## Choice of strain along [0001] under uniaxial stress for a target maximum zone-centre phonon frequency without LO shift in Mg2SiSnO6 (R3)

The strain along [0001] under uniaxial stress at which the maximum zone-centre phonon frequency without LO shift of Mg2SiSnO6 (R3) equals 663.01 cm⁻¹, to within 0.90 cm⁻¹, is found by calculations in VASP with PBE. The calculations are restricted to the settings 0, +1.2, +2.4 and +3.6 %.

Starting at +3.6 % gives 657.35 cm⁻¹.

The first run, made at the end of the available range, gave too low a value. This leaves the settings on one side only. Of these, +1.2 % is next, and it yields 668.63 cm⁻¹.

A straight line through the last two runs reaches the target at about +2.4 %. The nearest available setting is +2.4 %, which gives 662.87 cm⁻¹.

The result lies within the tolerance, and the search stops here, after three runs.